Calculations with PET-MAD-S 1.6, performed in UPET, were used to establish at which biaxial strain in the (001) plane the volume per atom of Ba3ZrTi2O9 (P4/mmm) came to 13.28 Å³ within a tolerance of 0.02 Å³. No settings other than -1, -0.5, 0, +0.5 and +1 % could be used for the runs.

At -0.5 %, the initial calculation yielded 13.38 Å³. The current value was too high, and because stretching a crystal usually gives it more volume, the search turned to the side this implied. At -1 % the result was 13.29 Å³. This value satisfied the tolerance set for the target, and the search finished after two runs in total.